## Searching crystals of four elements for a given effective electron mass

Which of 12 crystals of four elements has an effective electron mass of 0.27 mₑ, within 0.05 mₑ? Candidates are calculated one by one with PBEsol in VASP 6.6.1. For each candidate, earlier calculations have already given the minimum direct gap:

<table>
<tr><th>candidate</th><th>minimum direct gap (eV)</th></tr>
<tr><td>Al4GaInN6 (P3m1)</td><td>1.423</td></tr>
<tr><td>Mg2CdHg3O6 (C2/m)</td><td>1.583</td></tr>
<tr><td>Ti2GeSnO8 (Cmm2)</td><td>1.566</td></tr>
<tr><td>Hf2ZnCdO6 (R3)</td><td>3.520</td></tr>
<tr><td>Cs2Sn2Br3Cl3 (P4mm)</td><td>0.709</td></tr>
<tr><td>Mg2Zn3PbTe6 (P3m1)</td><td>1.196</td></tr>
<tr><td>TiZn2PbO6 (R3)</td><td>1.574</td></tr>
<tr><td>Mg7CdTe2S6 (P3m1)</td><td>0.696</td></tr>
<tr><td>ScTa2AlO8 (P2)</td><td>3.784</td></tr>
<tr><td>NbVWO8 (Cm)</td><td>1.856</td></tr>
<tr><td>Cd6TeSe3S2 (C2)</td><td>0.537</td></tr>
<tr><td>LaAl2BiO6 (Imm2)</td><td>3.235</td></tr>
</table>

Earlier results for crystals of four elements show that a larger minimum direct gap mostly goes with a larger effective electron mass. This guides the choice.

Hf2ZnCdO6 comes first, with an effective electron mass of 0.41 mₑ. Too high. A crystal with a smaller minimum direct gap comes next: NbVWO8, at 1.856 eV. It gives 0.74 mₑ. The rule of thumb fails for NbVWO8, whose result drifted from the target. More than minimum direct gap is at work. To bring the value down, the next candidate has a smaller minimum direct gap: Cs2Sn2Br3Cl3 (0.709 eV). It returns 0.41 mₑ. The last result is above the target, so the search moves to a smaller minimum direct gap. Cd6TeSe3S2, with 0.537 eV, gives 0.06 mₑ. The last result is below the target, so the search moves to a larger minimum direct gap. Mg7CdTe2S6, with 0.696 eV, gives 0.25 mₑ. This is the crystal that was looked for.